Using GPAW with r2SCAN, we search for the share of Ni replaced by Cu at which the mean nearest-neighbour distance of In2NiAgAu (P3m1) equals 2.6809 Å, allowing 0.0020 Å. Runs can be performed at 0, 33.3, 66.7 and 100 %, but not at any intermediate setting.

Starting at 66.7 %, we obtain 2.6972 Å. The value is above the target. A second run at 100 % is needed to find the direction, and gives 2.7203 Å. Drawing a straight line through the latest two points puts the target near 43 %. At 33.3 %, the closest setting, the result is 2.6851 Å. We moved in the right direction but fell short, and try 0 % next. It gives 2.6801 Å. This is within the tolerance, so the search ends here after four runs. Interpolated between the runs, 2.6809 Å is reached at roughly 5.3 %.